**Selection of a crystal by formation energy from crystals of space group Im-3**

The task was to identify which of 10 crystals of space group Im-3 has a formation energy of −0.22 eV/atom within 0.02 eV/atom. The formation energy was computed successively for individual candidates with PBE in VASP. The volume per atom of each candidate, known from earlier calculations, is listed in the following table.

\begin{tabular}{lr}
\hline
candidate & volume per atom (Å³) \\
\hline
LaFe4P12 & 14.08 \\
SmFe4P12 & 13.94 \\
CaCu3Pt4O12 & 10.97 \\
PrFe4P12 & 14.04 \\
LaMn4Bi12 & 29.30 \\
NiSb3 & 24.74 \\
CoSb3 & 23.64 \\
BaIn12Ni4 & 26.69 \\
KCo4Sb12 & 22.92 \\
DyFe4P12 & 13.84 \\
\hline
\end{tabular}

For crystals of space group Im-3, earlier results indicate that the formation energy is mostly higher where the volume per atom is larger. The search made use of this relation.

The search started with NiSb3, whose formation energy comes out as −0.14 eV/atom.

As the result exceeds the target, we turned to a crystal with a smaller volume per atom, namely CoSb3 (23.64 Å³), which yields −0.18 eV/atom.

A straight line through the two most recent results meets the target at a volume per atom near 22.54 Å³. The nearest remaining candidate, KCo4Sb12 with 22.92 Å³, gives −0.21 eV/atom.

This crystal thus satisfies the target of −0.22 eV/atom within the tolerance and is the one sought.